# Setting the biaxial strain in the (0001) plane for a given volume per atom of ZnSe (wurtzite)

For ZnSe (wurtzite), the biaxial strain in the (0001) plane is to be found at which the volume per atom comes to 22.05 Å³, with a tolerance of 0.05 Å³. The runs are done with PBEsol in GPAW. Runs may be carried out at -1, 0, +1 and +2 %, and at no other settings.

The search is started at 0 %, where 22.33 Å³ results. It is known that stretching a crystal usually gives it more volume. With the current value too high, the search was therefore moved to -1 %, which gave 22.02 Å³. The target of 22.05 Å³ is reached within the tolerance. No further settings were tried.